The formation energy of crystals of space group I4mm and a search for a chosen value

Here we search 14 crystals of space group I4mm for one whose formation energy comes to −2.021 eV/atom within 0.100 eV/atom. Calculations with r2SCAN in VASP are run for one candidate at a time. We begin with what earlier calculations tell us: the mean nearest-neighbour distance of every candidate, shown in the table below.

```
candidate     mean nearest-neighbour distance (Å)
HfMoO5                                       1.86
Ge4SnTe2S3                                   2.62
TiWO5                                        1.85
SrCrInO4                                     2.02
Sr4Bi3Sb4P                                   2.90
Na6PbO5                                      2.24
Ni6SbTe2                                     2.53
NbWO5                                        1.87
TiCu2AgMo                                    2.69
K2WBr5Cl                                     2.73
Zr4Ag4Si3Ge5                                 2.72
ZrWO5                                        1.87
HfW2Si3Ge3                                   2.66
ZrHfTiN3                                     2.19
```

To choose among the candidates, we relied on a trend seen in earlier results for crystals of space group I4mm: a larger mean nearest-neighbour distance mostly goes with a higher formation energy. The calculation for HfW2Si3Ge3, the first candidate, gives −0.133 eV/atom. We need to bring the value down, so the next crystal should have a smaller mean nearest-neighbour distance. We pick SrCrInO4 (2.02 Å) and get −2.241 eV/atom. A straight line through the last two results puts the target at a mean nearest-neighbour distance of about 2.09 Å. Of the candidates left, ZrHfTiN3 comes nearest, with 2.19 Å, and it gives −1.962 eV/atom. With this result the crystal meets the requirement, and the search stops.